## Target maximum atomic spin moment in films that contain ruthenium: candidate search

Search among 8 films that contain ruthenium for a maximum atomic spin moment of 0.914 μB, within 0.040 μB. Method: PBEsol in VASP, one candidate per run. The density of states near the Fermi level of each candidate is known from earlier calculations:

```
candidate,crystal structure,film,DOS within 0.2 eV of the Fermi level (states/eV per atom)
Co2Rh2Ru(110),I4/mmm,5.6 Å,1.54
Fe2Ni2Ru(110),–,"8 Å, Ru at the surface",1.13
CoNiPtRu(110),P4mm,7.4 Å,1.52
Al6Co2NiRu3(10-10),P-3m1,10.7 Å,0.59
Nb2Ru3O10(001),–,"8 Å, Nb at the surface",0.39
CoNiRu(11-20),P3m1,3.8 Å,1.61
TiTaCoRu(110),P4mm,8.6 Å,0.84
Co2Ru(100),–,"9 Å, Co at the surface",1.27
```

Earlier results for films that contain ruthenium show that those with a higher density of states near the Fermi level mostly have a larger maximum atomic spin moment. This guides the choice of candidates.

Fe2Ni2Ru(110) is calculated first: 2.672 μB.

Above target. Al6Co2NiRu3(10-10), whose density of states near the Fermi level is lower at 0.59 states/eV per atom, gives 0.910 μB.

This crystal matches the target of 0.914 μB. The search ends after two runs.